Strain along [010] under uniaxial stress and the effective hole mass of WMoSe4 (C2/m)

This search looked for the strain along [010] under uniaxial stress that brought the effective hole mass of WMoSe4 (C2/m) to 0.98 mₑ, within 0.01 mₑ, using optB88-vdW calculations in CP2K. Relaxed structures were taken from prior PBE+D3(BJ) calculations. Only -4.5, -3, -1.5 and 0 % were available as settings for the runs.

The first run, at 0 %, gave 0.86 mₑ. Because the first run had already used an extreme setting and its value was too low, the search could only move in one direction. The next run used -1.5 %, which gave 0.90 mₑ.

From the last two runs, a linear estimate placed the target near -4.5 %. The closest setting that could be used was -4.5 %, where the value was 0.99 mₑ. Since this lay within the tolerance, the search was complete.